Among 9 crystals of space group Pm that contain phosphorus, we look for one whose band gap equals 1.2 eV, within 0.1 eV, calculating one candidate after another with LDA in Quantum ESPRESSO. The following table gives the mean atomic mass of the candidates, known before the search.

```
candidate  mean atomic mass (u)
GaIn5As5P                    87
Al4SbAs2P                    51
AlInAsP                      62
ScAl2GaP4                    37
Al2GaInP4                    45
Ga3InAs3P                    72
AlGa3As3P                    61
AlInBiP                      95
Zr4As5P3                     69
```

Earlier results for crystals of space group Pm that contain phosphorus show that those with a higher mean atomic mass mostly have a smaller band gap. This guides the choice of the next candidate.

The first candidate is AlGa3As3P, with a band gap of 0.9 eV. Too low, so we turn to Al4SbAs2P, whose mean atomic mass of 51 u is lower. It gives 0.6 eV. For Al4SbAs2P, the rule of thumb fails: the result moves away from the target. The mean atomic mass is therefore only a rough guide, and we keep searching. To bring the result up toward the target, we choose a lower mean atomic mass: ScAl2GaP4 with 37 u, giving 1.5 eV. A linear estimate from the last two results points to a mean atomic mass near 42 u. The closest remaining candidate is Al2GaInP4, at 45 u, and it yields 1.2 eV. That identifies the crystal in question, which ends the search after four runs.